Calculations with PBEsol in Quantum ESPRESSO are used to find the pressure at which the minimum direct gap of Zr2SiGeO8 (R3m) comes to 4.75 eV, within 0.01 eV. Before the values were calculated, the structures were relaxed with PBE. The choice of setting is confined to 0, 1.5, 3 and 6 GPa, as runs cannot be performed anywhere else.

A first run was made at 0 GPa, giving 4.65 eV.

As the value from the first run, made at the edge of the available settings, was too low, only settings on one side are left to be considered. The run with 3 GPa gives 4.75 eV.

The value is accepted, since it falls within the tolerance of the target. The search ends after two runs.